A screen of films that contain aluminium for a chosen ionisation energy

To find which of 8 films that contain aluminium reaches an ionisation energy of 4.568 eV within 0.080 eV, the candidates are calculated in turn with PBE+D3 in SIESTA. The crystal structures used here were relaxed beforehand with PBE. The following table gives the band gap of the candidates, as obtained in earlier calculations.

| candidate | crystal structure | film | band gap (eV) |
|---|---|---|---|
| AlInCdO4(11-20) | R3m | 5.0 Å | 0.85 |
| Al2Ga2InSb5(11-20) | R3m | 6.7 Å | 0.17 |
| AlIn4P5(100) | Imm2 | 4.1 Å | 1.98 |
| Al2O3(10-11) | R-3c | 6.0 Å | 4.76 |
| AlInAs2(11-20) | R3m | 8.4 Å | 1.32 |
| AlGaO3(11-20) | R3c | 4.9 Å | 1.89 |
| Al4BiSbAs2(11-20) | R3m | 4.3 Å | 1.69 |
| Al2In3SbAs4(11-20) | R3m | 8.6 Å | 1.09 |

The choice of candidates is guided by earlier results for films that contain aluminium: there, a larger band gap mostly comes with a higher ionisation energy. The first candidate is AlGaO3(11-20), with a calculated ionisation energy of 6.754 eV. The last result exceeds the target, so Al2Ga2InSb5(11-20) is calculated next, with a smaller band gap of 0.17 eV. It gives 4.601 eV. That meets the target of 4.568 eV within the tolerance, and the search stops after two runs.